**Al4Ga4AsP7 (P3m1): finding the strain along [0001] under uniaxial stress that gives the wanted band gap**

At what strain along [0001] under uniaxial stress does the band gap of Al4Ga4AsP7 (P3m1) reach 2.552 eV, within 0.005 eV? We answer this with PBE0@PBE calculations in GPAW. The crystal structures were relaxed beforehand with a different method, PBEsol. Keep the available settings in mind. They are -1, -0.5, 0, +0.5 and +1 %, and nothing in between.

First run: at 0 %, we get 2.536 eV. The result is too low. To see which way to go, we need a second run. At -0.5 % we get 2.561 eV. The settings -0.5 % and 0 % are neighbours, and the target of 2.552 eV lies between their results. Neither result is within the tolerance, though. The closest is -0.5 %, with 2.561 eV. A straight line between the two results reaches the target at about -0.32 %.